## Screening films with (100) faces for a target ionisation energy

Aim: among 13 films with (100) faces, find one with an ionisation energy of 5.85 eV, within 0.10 eV. Candidates are calculated one by one with LDA in VASP 6.6.1. The crystal structures were relaxed beforehand with PBE.

Candidates and their band gap from prior calculations:

```
candidate       crystal structure             film  band gap (eV)
Si5Ge(100)                   Imm2  7.8 Å, H-capped            1.1
BiSb2I2Br(100)               P2_1            8.7 Å            1.1
SiO2(100)                P4_32_12            5.1 Å            5.4
ZrO2(100)                P4_2/nmc           12.7 Å            3.2
ScGaO3(100)                  C2/m           12.7 Å            3.3
LiGeBO4(100)                  I-4            9.1 Å            3.2
AlB2N3(100)                  Imm2            6.8 Å            2.2
YScAlN3(100)                 C2/m            9.6 Å            0.9
SiGe(100)                    Pmna  7.9 Å, H-capped            1.1
SiGe5(100)                  I-4m2  8.1 Å, H-capped            0.9
InHO2(100)                 Pmn2_1           11.7 Å            1.4
Si2GeC(100)                Pmn2_1            3.4 Å            0.8
MgSiN2(100)                Pna2_1            5.3 Å            2.3
```

Earlier results for films with (100) faces show that a larger band gap mostly goes with a higher ionisation energy. This guides the choice of the next candidate.

First candidate: SiO2(100), with an ionisation energy of 8.86 eV. Since the value is above the target, AlB2N3(100) follows, with its smaller band gap of 2.2 eV. It gives 5.83 eV. This crystal meets the target within tolerance, found after two runs. End of search.